A target Fermi velocity among crystals of three elements

Which of 9 crystals of three elements has a Fermi velocity of 3.7 ×10⁵ m/s, within 0.1 ×10⁵ m/s? The Fermi velocity is calculated with LDA in PySCF, one candidate at a time. The crystal structures were relaxed beforehand with r2SCAN. The table gives the mean atomic mass, already known, for every candidate.

| candidate | structure | mean atomic mass (u) |
|---|---|---|
| Fe2CoSn | F-43m | 72 |
| Rh2WMo | P4/mmm | 121 |
| Fe2CoGe | F-43m | 61 |
| Fe2CoSi | F-43m | 50 |
| Fe2CoPb | F-43m | 94 |
| Pt2WMo | P4/mmm | 167 |
| NbAlRu2 | P4/mmm | 81 |
| GaFe2Co | F-43m | 60 |
| TaPt2Mo | Pmm2 | 167 |

The choice rests on earlier results for crystals of three elements, in which a higher mean atomic mass mostly comes with a higher Fermi velocity. TaPt2Mo comes first. Its Fermi velocity is 5.2 ×10⁵ m/s. Too high, so the search moves to a lower mean atomic mass. Rh2WMo, at 121 u, gives 7.1 ×10⁵ m/s. Against expectation, the value for Rh2WMo moves off target. Other factors besides mean atomic mass play a part, and the search goes on. Since the value is too high, Fe2CoSi follows, with its lower mean atomic mass of 50 u. The result is 3.7 ×10⁵ m/s. Its result matches the target of 3.7 ×10⁵ m/s within the tolerance, and the search stops after three runs.